# The work function of films that contain aluminium and the selection of a candidate

In this section, 13 films that contain aluminium were searched for one with a work function of 4.62 eV to within 0.03 eV. The runs were made one after another with PBE in VASP. Values of the mean nearest-neighbour distance, known for each candidate from earlier work, are given in the table below.

| candidate | crystal structure | film | mean nearest-neighbour distance (Å) |
|---|---|---|---|
| AlNiAg(110) | I4mm | 10.6 Å | 2.50 |
| Mg2Al3In(11-20) | – | 9 Å, In at the surface | 2.87 |
| AlFe(110) | CsCl type | 10.2 Å | 2.47 |
| TiAl6W(010) | C2/m | 5.7 Å | 2.67 |
| Al4CuRu(100) | – | 13 Å, Ru at the surface | 2.59 |
| Al2CoRu(110) | Heusler | 10.4 Å | 2.52 |
| Al2Ni(001) | Immm | 16.0 Å | 2.56 |
| SrZnAlSi2(11-20) | P3m1 | 8.3 Å | 2.61 |
| TiAlAs(010) | Fdd2 | 8.9 Å | 2.61 |
| BeAl2Ni3(010) | Cmmm | 6.0 Å | 2.34 |
| NbAlCo2(110) | P4/mmm | 5.9 Å | 2.52 |
| Al3Ag(111) | Cu3Au type | 4.7 Å | 2.88 |
| Al2Cu(001) | C2/m | 9.0 Å | 2.62 |

Among films that contain aluminium, a larger mean nearest-neighbour distance had mostly gone with a smaller work function in earlier results. The choice of candidates followed this trend.

Starting with Al2Ni(001), the calculation gave 4.11 eV. The value lay below the target. The next candidate therefore had a smaller mean nearest-neighbour distance: BeAl2Ni3(010), with 2.34 Å, which gave 4.61 eV. The crystal examined last was accordingly the one being looked for.